I searched 14 crystals that contain tantalum for a density of states near the Fermi level of 0.72 states/eV per atom, allowing 0.02 states/eV per atom. The calculations were made with mBEEF in VASP, one candidate after another.

For each candidate, the mean nearest-neighbour distance has been calculated previously and is given in the following table.

```
candidate	structure	mean nearest-neighbour distance (Å)
TaC	zinc blende	2.074
ZrTaN	P4/nmm	2.148
Ta3W2	I4/mmm	2.747
TaAu3	P4/mmm	2.844
TiTaW2	Heusler	2.741
TaMoN	P4/nmm	2.152
Ta3NbMo4	P4/mmm	2.760
TiTaSi	P-62m	2.553
Ta2P3	P-6m2	2.349
Ta2VC3	P-3m1	2.160
Zr2TiTaN2	Amm2	2.142
Ta2Al3Co	R-3m	2.555
TaCo2Ru	P4/mmm	2.597
TaFePb2O6	P4/mmm	2.119
```

For crystals that contain tantalum, earlier results indicate that the density of states near the Fermi level is mostly higher where the mean nearest-neighbour distance is larger. The choice of candidates followed this.

The first candidate was Ta2P3, for which the density of states near the Fermi level came out as 0.63 states/eV per atom. Since this falls short of the target, I turned to a crystal with a larger mean nearest-neighbour distance, namely TiTaSi (2.553 Å), and obtained 0.72 states/eV per atom. This crystal is therefore the one sought, found after two runs.